### Screening of films with (10-10) faces with respect to ionisation energy

The aim was to find which of 9 films with (10-10) faces has an ionisation energy of 5.6 eV to within 0.1 eV. Candidates were calculated one after another with GPAW 26.7.0 at the HSE06@PBE level. The atomic positions and cell parameters had been optimized with PBEsol before these calculations were performed. For each candidate, the band gap obtained in earlier calculations is summarized in the table below.

| candidate | crystal structure | film | band gap (eV) |
|---|---|---|---|
| CaLiP(10-10) | P-62m | 6.0 Å | 1.29 |
| GaN(10-10) | wurtzite | 13.8 Å | 2.88 |
| AlP(10-10) | wurtzite | 6.7 Å | 2.59 |
| CdSe(10-10) | wurtzite | 11.2 Å | 1.93 |
| LiGaS2(10-10) | P-3m1 | 12.2 Å | 2.33 |
| BaCa2F6(10-10) | P-3m1 | 3.5 Å | 7.91 |
| Ba3Cl5F(10-10) | – | 14 Å, F at the surface | 6.23 |
| Zn4Se3S(10-10) | – | 14 Å, S at the surface | 2.77 |
| MgO(10-10) | P6_3/mmc | 9.1 Å | 4.63 |

The choice of the next candidate was based on earlier results for films with (10-10) faces, according to which a larger band gap is mostly accompanied by a higher ionisation energy.

1. The search was started with Ba3Cl5F(10-10), giving 7.8 eV.
2. The result lay above the target. Accordingly, a candidate with a smaller band gap was selected, namely GaN(10-10) (2.88 eV), which gave 6.5 eV.
3. As the value was too high, CdSe(10-10) was taken next because of its smaller band gap of 1.93 eV. A value of 6.2 eV was obtained.
4. Since the value exceeded the target, CaLiP(10-10), with a smaller band gap of 1.29 eV, was calculated next, yielding 3.4 eV.

The search did not yield the wanted crystal. According to the rule followed and the results collected, its band gap should lie between 1.29 eV and 1.93 eV. No candidate that remains untried has a band gap in this interval. The closest result was obtained for CdSe(10-10), for which 6.2 eV was computed.